This search determines the biaxial strain in the (0001) plane that brings the mean nearest-neighbour distance of Na2HCl (R-3m) to 2.572 Å (tolerance 0.002 Å). Each run is a PBEsol calculation in SIESTA. Runs are available only at -2.4, -1.6, -0.8 and 0 %.

We begin at 0 % and obtain 2.595 Å.

The last result is too high. Given that stretching a crystal usually moves its atoms apart, the search continues with -1.6 %. The result there is 2.573 Å.

The search is complete after two runs, since this value is within the tolerance.